A crystal with the target density among crystals of space group Cm

This entry records a search among 12 crystals of space group Cm for a density of 4.480 g/cm³, within 0.060 g/cm³. I run GFN1-xTB in tblite for one candidate at a time. The candidates and their mean atomic masses, which are already known:

```
candidate	mean atomic mass (u)
SiGe11	68.9
Si3Ge9Sn4	75.8
Be6TeSe5	48.0
AlGa3In2As3P3	65.3
Ga2AsP	61.3
Ge3Sn2	91.1
B5P4N	19.2
Si8Ge2SnC	41.7
Si7SnC8	25.7
Si3SnC4	31.4
Al3InAs3N	54.3
B6AsP2N3	20.3
```

In earlier results for crystals of space group Cm, the mean atomic mass and the density mostly rise together, with a higher mean atomic mass usually meaning a higher density. This guides my choice.

I start with Si7SnC8, which gives 3.713 g/cm³. The result is too low. Next is Be6TeSe5, whose mean atomic mass is higher at 48.0 u, and it gives 4.486 g/cm³. I stopped here, since this crystal fits the target of 4.480 g/cm³.